Searching tin-doped crystals for a chosen substitution energy

Among 8 tin-doped crystals, we search for one whose substitution energy equals 8.1 eV to within 0.1 eV. Each candidate is calculated in turn with HSE06 in VASP.

Each candidate's change in volume per atom is known from earlier calculations. These values are shown below.

```
candidate  crystal structure                      defect  change in volume (%)
BaSi2                 P4_332  Sn-doped, cell of 48 atoms                  1.34
ZnS                   P6_3mc  Sn-doped, cell of 32 atoms                  3.52
GeTe                     R3m  Sn-doped, cell of 54 atoms                  0.72
SiS2                   I-42d  Sn-doped, cell of 48 atoms                  1.85
AlCdAsSe                 R3m  Sn-doped, cell of 28 atoms                  2.93
SiC                      R3m  Sn-doped, cell of 40 atoms                  2.40
B                       R-3m  Sn-doped, cell of 48 atoms                  5.23
MgSe             zinc blende  Sn-doped, cell of 54 atoms                  1.52
```

For tin-doped crystals, earlier results indicate that the substitution energy is mostly higher where the change in volume per atom is larger. This relation helps in choosing which candidate to try.

1. Starting with Sn-doped ZnS, we obtain a substitution energy of 2.8 eV.
2. This is too low, so a crystal with a larger change in volume per atom is chosen next: Sn-doped B, with a change in volume per atom of 5.23 %. It gives 8.1 eV.

This crystal is therefore the one being looked for, and the search stops.